The task is to pick, from 12 crystals that contain nitrogen, a crystal with a minimum direct gap of 1.089 eV within 0.200 eV. We calculate the minimum direct gap with PBEsol0 in VASP, one candidate at a time. The geometries used here come from an earlier relaxation with PBEsol. The candidates and their known mean atomic mass are these:

| candidate | structure | mean atomic mass (u) |
|---|---|---|
| Al2InN3 | P3m1 | 35.1 |
| Al2GaN3 | I4/mmm | 27.6 |
| Ge3N4 | P6_3/m | 39.1 |
| Sr6SeCN2 | P4/mmm | 64.5 |
| ScGaB2N4 | P-42m | 24.0 |
| Ga4InN5 | I-4 | 46.4 |
| Al2GaN3 | P3m1 | 27.6 |
| YSc2AlN4 | P4/mmm | 32.7 |
| Si2GeN4 | P2_1/m | 26.4 |
| ScGaInN3 | P3m1 | 45.3 |
| ScGaIn2N4 | P-42m | 50.0 |
| Al7As2P3N2 | Cm | 32.8 |

Earlier results help here. Among crystals that contain nitrogen, those whose mean atomic mass is higher mostly have a minimum direct gap that is smaller, and this guides the choice.

We begin with Si2GeN4, which gives 5.961 eV. This is too high, so we turn to a crystal with a higher mean atomic mass: Sr6SeCN2, with 64.5 u. It gives 1.121 eV. The result agrees with 1.089 eV within the tolerance, so this is the crystal that was sought.